Crystals of two elements: identification of a crystal with a specified cohesive energy

Which of 12 crystals of two elements has a cohesive energy of 4.195 eV/atom, within 0.100 eV/atom? The cohesive energy is calculated with Hartree-Fock in VASP 6.6.1, one candidate at a time. Geometries: relaxed earlier with r2SCAN.

Known mean atomic masses of the candidates:

```
candidate            mean atomic mass (u)
SnS2 (I-42d)                           61
Rb2O (antifluorite)                    62
MgSe (rock salt)                       52
CaF2 (rutile)                          26
CaC2 (C2/m)                            21
Al2O3 (R-3c)                           20
Al2O3 (Cmc2_1)                         20
SeO3 (R-3c)                            32
GaAs (zinc blende)                     72
BAs (zinc blende)                      43
BaAs (P-6m2)                          106
AlP (wurtzite)                         29
```

In earlier results for crystals of two elements, the cohesive energy is mostly lower where the mean atomic mass is higher. This was taken as a guide for the search among crystals of two elements. The search begins with AlP, which gives 2.673 eV/atom. The value falls short of the target. A lower mean atomic mass is chosen, that of Al2O3 (R-3c) (20 u), giving 4.550 eV/atom. Linear estimate: mean atomic mass about 22 u. The closest remaining candidate is CaC2, at 21 u. Result: 4.166 eV/atom. This crystal is the one sought, and the search ends here.